The target is a volume per atom of 13.687 Å³ for FeNiPdPt (Pmmm), within 0.020 Å³. The setting to vary is biaxial strain in the (010) plane. Each run uses PET-OMat-S in UPET 0.3.1. The settings at which a calculation may be performed are restricted to -1.5, -0.75, 0, +0.75 and +1.5 %.

Start at 0 %. The result is 13.591 Å³.

So far the result was too low. It is known that stretching a crystal usually gives it more volume. That pointed to +1.5 % as the next setting. The run gave 13.772 Å³.

The last two runs give a straight line. That line hits the target at roughly +0.80 %. So the next run is at +0.75 %. It yields 13.685 Å³.

The target is met within the tolerance. That ends the search after three runs.